Here it is shown how the strain along [0001] under uniaxial stress can be found at which the density of Al3Ag2 (P-3m1) equals 5.49 g/cm³ to within 0.01 g/cm³. Each run is a calculation with PBE in VASP. It should be kept in mind that runs are possible at -4.5, -3, -1.5 and 0 % and at no other settings.

A value of 5.41 g/cm³ is found in the first run, which is made at 0 %.
So far the result is too low. It is known that stretching a crystal usually lowers its density. Accordingly, -3 % is tried next, and 5.50 g/cm³ is obtained.
The target is therefore met within the tolerance, and the search ends here after two runs.